# Screening films that contain titanium for a target density of states near the Fermi level

Which of 13 films that contain titanium reaches a density of states near the Fermi level of 0.87 states/eV per atom within 0.03 states/eV per atom? We answer this by calculating each candidate in turn with PBEsol in Quantum ESPRESSO. Each candidate already has a calculated mean nearest-neighbour distance, shown in the table.

| candidate | crystal structure | film | mean nearest-neighbour distance (Å) |
|---|---|---|---|
| Zr2Ti2NbN5(100) | C2/m | 4.5 Å | 2.0099 |
| TiAg(110) | P4/nmm | 4.1 Å | 2.7243 |
| ZrTiSi2(010) | Pmc2_1 | 5.1 Å | 2.5055 |
| Ti2Pt2Si3Ge(010) | – | 11 Å, Ge at the surface | 2.5098 |
| TiWSi2(100) | Imm2 | 4.6 Å | 2.5187 |
| TiB2(11-20) | P6/mmm | 7.5 Å | 1.9209 |
| Ti5VN6(100) | C2/m | 12.6 Å | 2.0355 |
| TiAlRu2(110) | P4/mmm | 4.3 Å | 2.5173 |
| TiNb2CN2(010) | Imm2 | 6.5 Å | 2.0965 |
| TiTaAl3Co(010) | Amm2 | 5.5 Å | 2.5872 |
| Ti2AuPt(110) | P4/mmm | 8.0 Å | 2.6840 |
| Ti3MoN2(010) | Imm2 | 4.2 Å | 2.0000 |
| HfTiC(010) | Cmmm | 7.6 Å | 2.1525 |

Among films that contain titanium, a larger mean nearest-neighbour distance mostly goes with a higher density of states near the Fermi level, according to earlier results. The search uses this to pick the next candidate.

For Ti5VN6(100), the first candidate, we obtain a density of states near the Fermi level of 0.45 states/eV per atom. The result falls short of the target. We therefore pick ZrTiSi2(010), whose mean nearest-neighbour distance is larger at 2.5055 Å, and obtain 1.18 states/eV per atom. The result exceeds the target. We therefore pick HfTiC(010), whose mean nearest-neighbour distance is smaller at 2.1525 Å, and obtain 0.90 states/eV per atom. It is the crystal the search is after, so no further candidate is checked.